Which share of O replaced by S gives CaTiO3 (I4/mcm) a density of 3.163 g/cm³, within 0.040 g/cm³? Runs with HSE06 in the unnamed code settle this. Only 0, 16.7, 50, 83.3 and 100 % may be used as settings for the runs.

We start at 100 % and obtain 3.057 g/cm³. Since the first run was already at an end of the range and came out too low, all remaining settings lie on one side. 50 % is next and gives 3.322 g/cm³. A straight line through the last two runs reaches the target at about 80 %. The nearest available setting is 83.3 %, which gives 3.158 g/cm³. Result: 83.3 % gives 3.158 g/cm³, which meets the target. Three runs were needed in all.